### Finding the biaxial strain in the (001) plane that gives Zr2Al (I4/mcm) the wanted strain normal to the plane

We want the biaxial strain in the (001) plane at which Zr2Al (I4/mcm) has a strain normal to the plane of 0.5 %, give or take 0.1 %. I used r2SCAN in VASP to find it. At the moment the only settings I can compute are -1, -0.5, +0.5 and +1 %.

The first run, at +0.5 %, gives -0.5 %. Right now the value is too low. Since a crystal that is stretched in a plane usually gets thinner across it, I moved to -1 %. The value there is 0.9 %. A linear estimate through the last two runs points to about -0.57 %. -0.5 % is the nearest setting available, and it gives 0.5 %. That result meets the target within the tolerance. No further runs are needed.

I have put every run in the table below, in order.

\begin{tabular}{lr}
\hline
strain (\%) & normal strain (\%) \\
\hline
0.5 & -0.5 \\
-1 & 0.9 \\
-0.5 & 0.5 \\
\hline
\end{tabular}